Finding the biaxial strain in the (0001) plane at which GaAs (wurtzite) reaches a given volume per atom

To find the biaxial strain in the (0001) plane that gives GaAs (wurtzite) a volume per atom of 22.31 Å³ within 0.06 Å³, I ran PET-OMAD-S calculations in UPET 0.3.1. The available settings for runs are -1.5, -0.75, 0, +0.75 and +1.5 %, and no others.

The first run, at +1.5 %, gives 23.27 Å³. The value so far is too high. Since stretching a crystal usually gives it more volume, the next run was +0.75 %, which gave 22.99 Å³. From a straight line through the last two points, the target falls at about -1.07 %. At -0.75 %, the nearest setting, the result is 22.44 Å³. The last step went the right way but not far enough, so the next run is at -1.5 %, further on. It gives 22.16 Å³. The search ends without a setting inside the tolerance. -1.5 % and -0.75 % are neighbours, and 22.31 Å³ falls between their results, yet both miss it. -0.75 % comes closest with 22.44 Å³. Interpolating linearly between the two gives about -1.10 % for 22.31 Å³.

Below is each run mentioned so far, in the sequence in which it was carried out.

\begin{tabular}{lr}
\hline
strain (\%) & volume per atom (Å³) \\
\hline
1.5 & 23.27 \\
0.75 & 22.99 \\
-0.75 & 22.44 \\
-1.5 & 22.16 \\
\hline
\end{tabular}